For ScAl2N3 (Cm), find the share of N replaced by C that gives a gap between filled and empty levels of 0.42 eV, within 0.08 eV. Method PBEsol, program VASP. Runs are possible only at 0, 5.56, 8.33 and 16.67 %.

The first setting, 8.33 %, gives 0.18 eV.

Too low, and the direction is not yet known, so a second run at 0 %: 3.45 eV.

Between 0 % and 8.33 % the target is crossed. Next 5.56 %, giving 0.38 eV.

This lies within tolerance. No further runs are needed.

For exactly 0.42 eV, interpolation between runs gives about 5.49 %.